The question is which of 10 films with (100) faces has a work function of 4.964 eV, within 0.060 eV. The work function is calculated with PBE in VASP, one candidate at a time.

Each candidate has a known mean nearest-neighbour distance from previous calculations. The table shows these values.

```
candidate,crystal structure,film,mean nearest-neighbour distance (Å)
AlCo(100),Pmmn,8.0 Å,2.43
YTiSi(100),P4/nmm,8.1 Å,2.72
NiPdSiGe(100),Pmn2_1,5.2 Å,2.34
TiNiSi(100),P4/nmm,7.2 Å,2.40
TaCrO4(100),Cmmm,9.8 Å,1.93
YSc2In2N5(100),C2/m,19.0 Å,2.24
SrAl4(100),I4/mmm,6.7 Å,2.83
SrCdSi3(100),I4mm,7.0 Å,2.67
WP2(100),C2/m,11.2 Å,2.42
LaAl3Cu(100),I4mm,6.5 Å,2.63
```

The choice of candidate relies on earlier results for films with (100) faces. In those results, the work function is mostly smaller where the mean nearest-neighbour distance is larger. For LaAl3Cu(100), the first candidate, the work function is 3.778 eV. This lies below the target. Next is TaCrO4(100), whose mean nearest-neighbour distance is smaller, at 1.93 Å. Its result is 4.958 eV. This crystal reaches 4.964 eV within the tolerance. The search stops here.